The question is at which pressure the lattice parameter c of H4CN2O (Pnma) reaches 4.653 Å, within 0.008 Å. Calculations with rVV10 in VASP 6.6.1 answer it. The permitted settings are 0, 2, 4 and 6 GPa. Runs at other settings are not possible.

The first run, at 0 GPa, gives 4.721 Å. The value so far is too high. It is known that pressure usually shortens the lattice parameters. The next setting is chosen on the side this points to. That setting is 2 GPa. It gives 4.654 Å. This lies within the tolerance, and the search ends.